Calculations with PBEsol in the unnamed plane-wave code are used to find the strain along [111] under uniaxial stress at which the minimum optical phonon frequency of Zr3Sn (Fm-3m) comes to 128.08 cm⁻¹, within 1.00 cm⁻¹. The available runs cover 0, +1.5, +3 and +4.5 % and nothing in between.

The first run, at +4.5 %, gives 100.03 cm⁻¹. The search began at one boundary of the settings, where the value proved too low. Moving to the only side left, it tries +3 % and finds 110.78 cm⁻¹.

Treating the change between the last two runs as linear, we expect the target near +0.6 %. The run at 0 %, the nearest available, gives 127.44 cm⁻¹. This result falls inside the tolerance, and the search stops here.

Listed below, in order of execution, are the runs that the text has just walked through.

| strain (%) | min. optical phonon at Γ (cm⁻¹) |
|---|---|
| 4.5 | 100.03 |
| 3 | 110.78 |
| 0 | 127.44 |